Here we search among 13 crystals of space group Pmc2_1 that contain nickel for one with a shear modulus of 34.4 GPa, within 4.0 GPa. Each candidate is calculated in turn with PET-OMat-S in UPET.

The table below gives the mean nearest-neighbour distance for each candidate, as obtained in earlier calculations.

| candidate | mean nearest-neighbour distance (Å) |
|---|---|
| ScMnNi2P2 | 2.348 |
| Ni2SiGe | 2.321 |
| TiCoNi2Si2 | 2.309 |
| Fe2CoNiB4 | 1.963 |
| NiIrGe2 | 2.418 |
| TiAl2Ni | 2.649 |
| NiRuGe2 | 2.414 |
| NiRuSi2 | 2.355 |
| FeCoNi | 2.482 |
| NiPdPtSi | 2.360 |
| CoNiB2 | 1.959 |
| CoNiSiGe | 2.309 |
| NiPdSn2 | 2.619 |

Among crystals of space group Pmc2_1 that contain nickel, a larger mean nearest-neighbour distance has mostly gone together with a lower shear modulus in earlier results. This helps us decide which candidate to try.

For the first candidate, NiPdPtSi, the calculation gives 44.4 GPa. The value is too high. NiRuGe2 has a larger mean nearest-neighbour distance, namely 2.414 Å, so it comes next, giving 73.8 GPa. The rule of thumb fails for NiRuGe2, whose result lies further from the target. So the mean nearest-neighbour distance is not all that counts. We continue. To bring the result down, we choose TiAl2Ni, whose mean nearest-neighbour distance is larger at 2.649 Å. The calculation gives 31.6 GPa. Its value matches the target of 34.4 GPa within the tolerance, so this is the crystal the search was meant to find.